Calculations with PBEsol, run in GPAW, are used here to find the biaxial strain in the (001) plane that brings the Fermi velocity of Ir (fcc) to 7.74 ×10⁵ m/s within 0.04 ×10⁵ m/s. The calculations can only be run at a fixed set of settings: -1.5, 0, +1.5 and +3 %.

A first calculation is made at -1.5 %. It returns 8.18 ×10⁵ m/s.
With the first run at a limit of the range and its value too high, the remaining candidates all lie on one side. Trying +1.5 % next gives 7.76 ×10⁵ m/s.
This lands close enough to the target of 7.74 ×10⁵ m/s, and the search stops there.